A target mean nearest-neighbour distance of 2.366 Å for Ni2PdPtSi4 (Pm), within 0.001 Å, is approached by varying the biaxial strain in the (001) plane, with each run computed using MACE-MPA-0 in MACE. The accessible settings were limited to -2, -1, 0, +1 and +2 %, and no intermediate values were considered.

The search is started at 0 %, where 2.360 Å is obtained. +2 % was tried next, because the value so far was too low and stretching a crystal usually moves its atoms apart. It gave 2.366 Å. With this value, the target of 2.366 Å is reached within the tolerance after two runs, and the search was stopped.